# Search over biaxial strain in the (001) plane for the target volume per atom of ZnTe (zinc blende)

For ZnTe (zinc blende), we vary the biaxial strain in the (001) plane and calculate the volume per atom with PET-OMat-S in UPET 0.3.1 until it meets 29.293 Å³, within 0.020 Å³. Our setup supports runs at -1, -0.5, 0, +0.5 and +1 % only.

We start at 0 % and obtain 29.543 Å³.

Because stretching a crystal usually gives it more volume, a result that is too high points to -1 % as the next setting. That run gives 29.305 Å³. That is within the tolerance, which ends the search after two runs.